Which of 9 films with (0001) faces that contain oxygen had a surface energy of 2.0 J/m², within 0.1 J/m²? The surface energy was calculated for one candidate at a time with SevenNet-l3i5+D3(BJ) in SevenNet 0.13.0.

Earlier calculations had already given the mean nearest-neighbour distance of each candidate, as listed below.

| candidate | crystal structure | film | mean nearest-neighbour distance (Å) |
|---|---|---|---|
| Ga2O3(0001) | R-3c | 9.0 Å | 1.89 |
| In2O3(0001) | R-3c | 7.3 Å | 2.08 |
| SiO2(0001) | P3_121 | 5.5 Å | 1.58 |
| Y2O3(0001) | R-3c | 14.9 Å | 2.20 |
| Al2O3(0001) | R-3c | 10.8 Å | 1.81 |
| AlGaO3(0001) | R-3 | 8.9 Å | 1.86 |
| GaInO3(0001) | R-3 | 9.4 Å | 2.00 |
| La2O3(0001) | P-3m1 | 6.2 Å | 2.42 |
| ScInO3(0001) | R-3 | 4.8 Å | 2.03 |

The choice of candidates drew on a pattern seen earlier in films with (0001) faces that contain oxygen: where the mean nearest-neighbour distance was larger, the surface energy was mostly lower.

The search began with Y2O3(0001), which gave 1.6 J/m². Since the value was below the target, ScInO3(0001) was tried next, with a smaller mean nearest-neighbour distance of 2.03 Å. The result was 1.4 J/m². ScInO3(0001) went against the rule of thumb and moved the result away from the target. Other factors besides the mean nearest-neighbour distance were at work, and the search continued. Since the value was below the target, Al2O3(0001) was tried next, with a smaller mean nearest-neighbour distance of 1.81 Å. The result was 2.0 J/m². This crystal met the target, and the search ended there.